This entry records the search for a crystal, among 11 crystals of space group R3, with a minimum direct gap of 4.87 eV, within 0.10 eV. The minimum direct gap is calculated with LDA in GPAW, one candidate at a time. The structural parameters on which these values rest were obtained in an earlier relaxation with PBEsol. The following table lists the candidates together with their mean atomic mass, which is already known.

\begin{tabular}{lr}
\hline
candidate & mean atomic mass (u) \\
\hline
Mg2SiGeO6 & 25 \\
KHgAs3O6 & 51 \\
ZnCdGePbO6 & 55 \\
ZnCdSn2O6 & 51 \\
YAl3O6 & 27 \\
ZnCdGeSnO6 & 47 \\
Mg2HfSiO6 & 35 \\
Ag6SbPS6 & 71 \\
ScGaBi2O6 & 63 \\
Ag6AsPS6 & 68 \\
Ag6BiPS6 & 77 \\
\hline
\end{tabular}

In earlier results for crystals of space group R3, those with a higher mean atomic mass have, for the most part, a smaller minimum direct gap. The selection of candidates takes this into account.

Calculated first, Ag6AsPS6 gives a minimum direct gap of 1.46 eV.

This lies below the target. With its lower mean atomic mass of 35 u, Mg2HfSiO6 is calculated next and gives 4.91 eV.

This is close enough to the target of 4.87 eV, and the search concludes with this crystal after two runs.